Calculations with GLLB-SC in GPAW 26.7.0 are used to search 16 crystals that contain phosphorus. The target is a minimum direct gap of 2.7 eV, with a tolerance of 0.1 eV. One candidate is calculated at a time. The structures used here come from an earlier relaxation with PBE+D3(BJ). Each candidate is listed with its mean atomic mass, which is known beforehand.

| candidate | mean atomic mass (u) |
|---|---|
| AuAsP2Se7 (C2) | 80.6 |
| InCuP2Se6 (P-31c) | 71.4 |
| Zn2PI (R3m) | 72.2 |
| ScNbP2Br2 (Pm) | 59.9 |
| Ca4PI5 (I4/mmm) | 82.6 |
| Ta2BiPS4O4 (Cm) | 66.2 |
| CaMgPBr (R3m) | 43.8 |
| CaMgPI (R3m) | 55.6 |
| SnPbAsP (R3m) | 108.0 |
| Cd2SbPS6 (Cm) | 57.0 |
| Pd3P2S8 (P-3m1) | 49.1 |
| CaMgPCl (R3m) | 32.7 |
| ZnPTe3 (C2/m) | 95.8 |
| ZrPCl (P3m1) | 52.5 |
| CuSbP2Se6 (P-31c) | 72.1 |
| GePbAsP (R3m) | 96.4 |

Among crystals that contain phosphorus, a higher mean atomic mass mostly goes with a smaller minimum direct gap. We use this to guide the search.

1. The search starts with CuSbP2Se6, which gives 1.5 eV.
2. Too low. We move to a lower mean atomic mass and select ZrPCl, with 52.5 u. There the value is 3.2 eV.
3. A straight line through the last two results puts the target at a mean atomic mass of about 58.3 u. Of the remaining candidates, Cd2SbPS6 comes nearest, at 57.0 u. It gives 2.7 eV.

The search is complete after three runs. This is the crystal sought.